The question here is at which strain along [11-20] under uniaxial stress the band gap of GaInSe2 (P3m1) reaches 0.245 eV, within 0.020 eV. Calculations with LDA in GPAW answer it. The crystal structures themselves had been relaxed beforehand with a different method, rev-vdW-DF2. Since the calculations can only be done at -3, -1.5, 0 and +3 %, the question really comes down to which of these settings gets closest.

At −3 %, the starting point, the result is 0.340 eV.
Starting at an extreme setting has a useful consequence here: the value was too high, so every remaining candidate lies on the same side. The next run used −1.5 % and returned 0.251 eV.
Since this is within the tolerance, the search is finished, with two runs in total.